**Progress on finding the biaxial strain in the (100) plane that gives NaLiTaNbO6 (C2) the wanted band gap**

Our aim was to locate the biaxial strain in the (100) plane at which NaLiTaNbO6 (C2) has a band gap of 3.763 eV, allowing a deviation of 0.005 eV, and we did this through a series of PBE calculations in CP2K 2026.2. Only the settings -2, 0, +1 and +2 % were available for runs, and no values between them have been computed.

The first run, at 0 %, gave 3.830 eV.

The result lay too high. To learn which way to move, we ran a second calculation at +1 %, giving 3.801 eV.

The last two runs, joined by a straight line, point to about +2.3 %. At +2 %, the nearest setting we could use, the calculation gave 3.760 eV.

The result matches the target of 3.763 eV within the tolerance, and with three runs made the search was finished.